**Screening crystals of space group P3m1 for a target band gap**

We search 10 crystals of space group P3m1 for a crystal with a band gap of 3.4 eV, accepting deviations up to 0.2 eV. Each candidate is calculated separately with PBE0 in VASP 6.6.1. The structures used here were not relaxed in the present calculations but had previously been relaxed with r2SCAN. For every candidate the mean atomic mass is known in advance, and it is given in the table below.

```
candidate,mean atomic mass (u)
MgHgSe2,96
HfSi2GeO8,36
TiSi2GeO8,25
GaB2SbP2,46
ZrHfTiPb3O9,72
GaInN2,53
Cd2HgTe3,135
AlGa2InP4,51
ZrSi2GeO8,29
AlGa2SbAs2,73
```

In earlier results for crystals of space group P3m1, those with a higher mean atomic mass have mostly shown a smaller band gap, and the selection of candidates relies on this. For AlGa2SbAs2, with which the search opens, the result is 1.2 eV. The result is below the target, so we continue with GaB2SbP2, a candidate with a lower mean atomic mass (46 u), and obtain 1.5 eV. This is too low, so the next candidate should have a lower mean atomic mass. We choose TiSi2GeO8, whose mean atomic mass is 25 u, and obtain 7.0 eV. From the last two results on a straight line, the target lies at about 39 u in mean atomic mass. The run on HfSi2GeO8 (36 u) gives 6.6 eV. With the target set at 3.4 eV, the computed values and the rule behind the search indicate that the crystal sought should have a mean atomic mass somewhere between 36 u and 46 u. None of the untried candidates lies in that range, so the search ends after four runs. The result that came nearest was 1.5 eV, obtained for GaB2SbP2.